## Locating a crystal with a given density of states near the Fermi level among films that contain yttrium

Among 10 films that contain yttrium, we look for one with a density of states near the Fermi level of 0.834 states/eV per atom, within 0.030 states/eV per atom. Each candidate is calculated in turn, using PBEsol in the unnamed code.

The mean nearest-neighbour distance of each candidate is known from earlier calculations and is listed below.

```
candidate           crystal structure                     film  mean nearest-neighbour distance (Å)
LaY(001)                            –  10 Å, La at the surface                                 3.52
Th3Y2N5(001)                        –   13 Å, Y at the surface                                 2.36
YNbN2(11-20)                 P6_3/mmc                    6.3 Å                                 2.11
Y5Sc10Au3Te12(001)                  –   9 Å, Sc at the surface                                 2.84
YNiCuSi2(100)                       –   8 Å, Ni at the surface                                 2.41
Y5In10Au3Te12(001)                  –   9 Å, In at the surface                                 2.90
CeYAl6(111)                         –   10 Å, Y at the surface                                 2.91
YCu(110)                    CsCl type                    9.7 Å                                 2.80
YWO4(010)                        Cmmm                   10.3 Å                                 1.99
YNi(001)                         Pnma                    5.4 Å                                 2.52
```

Among films that contain yttrium, a larger mean nearest-neighbour distance has mostly gone together with a higher density of states near the Fermi level in earlier results, and we use this to choose.

For the first candidate, LaY(001), the calculation gives 1.764 states/eV per atom.

That is too high, so next we take a crystal with a smaller mean nearest-neighbour distance: YNi(001), whose mean nearest-neighbour distance is 2.52 Å. It gives 0.584 states/eV per atom.

From a straight line through the last two results, the target should lie at a mean nearest-neighbour distance of about 2.73 Å. Among the remaining crystals, YCu(110) is closest with 2.80 Å. Its result is 0.848 states/eV per atom.

The search is therefore over: this crystal meets the requirement.